A search of films with (11-20) faces by ionisation energy

The question is which of 15 films with (11-20) faces has an ionisation energy of 5.508 eV, within 0.090 eV. I calculated the ionisation energy for one candidate at a time, with PBEsol in Quantum ESPRESSO 7.5. The band gap of every candidate is already known from earlier calculations. I have listed them below.

\begin{tabular}{lrrr}
\hline
candidate & crystal structure & film & band gap (eV) \\
\hline
Ga4InP5(11-20) & R3m & 5.9 Å & 0.38 \\
CdO(11-20) & wurtzite & 5.4 Å & 0.86 \\
ScAlO3(11-20) & R3c & 10.1 Å & 3.91 \\
AlGa2As2P(11-20) & P3m1 & 5.9 Å & 0.24 \\
MgZnHgTe3(11-20) & P3m1 & 4.5 Å & 2.03 \\
Ge4SnTe4S(11-20) & R3m & 8.4 Å & 0.62 \\
B5Sb2AsP2(11-20) & R3m & 3.4 Å & 1.21 \\
GeSnTeSe(11-20) & R3m & 8.4 Å & 0.56 \\
BaHfS3(11-20) & P3m1 & 8.9 Å & 1.78 \\
MgAlInO4(11-20) & R3m & 8.2 Å & 1.92 \\
BN(11-20) & wurtzite & 8.9 Å & 3.77 \\
GaIn2AsP2(11-20) & P3m1 & 8.2 Å & 1.16 \\
Cd2PCl(11-20) & P3m1 & 8.6 Å & 0.89 \\
CaAlAs(11-20) & P3m1 & 4.0 Å & 0.63 \\
Ga4CdAs4S(11-20) & R3m & 6.0 Å & 0.47 \\
\hline
\end{tabular}

For films with (11-20) faces, earlier results link the two properties. Those with a larger band gap mostly have a higher ionisation energy. I picked candidates on that basis. CaAlAs(11-20) came first. Its ionisation energy is 3.796 eV. The value is too low. Next came BN(11-20), with a larger band gap of 3.77 eV. That gives 6.678 eV. Too high, so I picked MgZnHgTe3(11-20), whose band gap is smaller at 2.03 eV. Its result is 5.476 eV. So this is the crystal that meets 5.508 eV.